Objective: find the thickness of a hydrogen-capped film with (110) faces at which the electron affinity of Si (diamond) reaches 3.380 eV within 0.020 eV. Each run is an HSE06 calculation in VASP. The geometries are those obtained from an earlier relaxation with PBE. Runs are available only at the following settings: 5.8, 9.7, 13.6 and 17.4 Å.

At 5.8 Å, the calculated value is 3.100 eV. The initial run, at the outermost available setting, gave a value that is too low. One side of the range is left. 13.6 Å is tried next and yields 3.484 eV. Bracket: 5.8 Å to 13.6 Å. Next setting: 9.7 Å. Result: 3.385 eV. This value lies within the tolerance around the target of 3.380 eV, so the search stops here.

Summary of all runs, in the order carried out:

```
thickness (Å)  electron affinity (eV)
5.8                             3.100
13.6                            3.484
9.7                             3.385
```